The target is an effective hole mass of 0.607 mₑ ± 0.010 mₑ for H3C3S (P2_1/c). The pressure is varied, and each setting is evaluated with optB88-vdW in VASP. The geometries were taken from an earlier relaxation with r2SCAN+D3(BJ). Only the settings 0, 2, 4, 6 and 8 GPa can be used for the runs.

The first run, at 0 GPa, gave 0.900 mₑ. A value that was too high was obtained with the first run, which used an extreme setting. Settings on one side only are left to be tried. 4 GPa was run next and yielded 0.658 mₑ. This moved towards the target without reaching it. Continuing in the same direction, 8 GPa gave 0.569 mₑ. Joining the last two results by a straight line puts the target at roughly 6.3 GPa. At 6 GPa, the nearest available setting, the result was 0.606 mₑ. The required value of 0.607 mₑ is reproduced within the tolerance. No further settings were tried.

For reference, the runs described above are tabulated below in order of execution.

| pressure (GPa) | hole mass (mₑ) |
|---|---|
| 0 | 0.900 |
| 4 | 0.658 |
| 8 | 0.569 |
| 6 | 0.606 |